## Selection by transverse speed of sound from crystals that contain selenium

For 15 crystals that contain selenium I look for a transverse speed of sound of 4.2 km/s, allowing 0.1 km/s. The transverse speed of sound is calculated in SevenNet 0.13.0 with SevenNet-l3i5, one candidate after another. I list the mean nearest-neighbour distance of each candidate as found in earlier calculations.

| candidate | structure | mean nearest-neighbour distance (Å) |
|---|---|---|
| Cd4TeSeS2 | Cm | 2.6280 |
| ZrHfSe4 | P2_1/m | 2.7162 |
| MgCd5Se3S3 | P3m1 | 2.5892 |
| Zn3CdHgSe5 | Imm2 | 2.5369 |
| In2BiSe4 | P4/nnc | 2.6881 |
| ZnHgTeSe | R3m | 2.5944 |
| ZnHgTeSe | P3m1 | 2.5980 |
| ZnCu2GeTeSe3 | P1 | 2.4529 |
| SnSe2 | Fd-3m | 2.7532 |
| Pb3SeS2 | I4/mmm | 2.9921 |
| Pb4TeSe3 | Cmmm | 3.1210 |
| Al2TeSeS | Cc | 2.3926 |
| Hg4TeSe3 | P3m1 | 2.7360 |
| GeSeS | P4/mbm | 2.4645 |
| Al4SeCN2 | I-42m | 2.0014 |

Earlier results for crystals that contain selenium show that those with a larger mean nearest-neighbour distance mostly have a lower transverse speed of sound, and I use this to guide the choice.

I start with Pb4TeSe3 and obtain 1.6 km/s. Too low. I therefore pick Al4SeCN2, whose mean nearest-neighbour distance is smaller at 2.0014 Å, and obtain 4.1 km/s. This is the crystal I was looking for.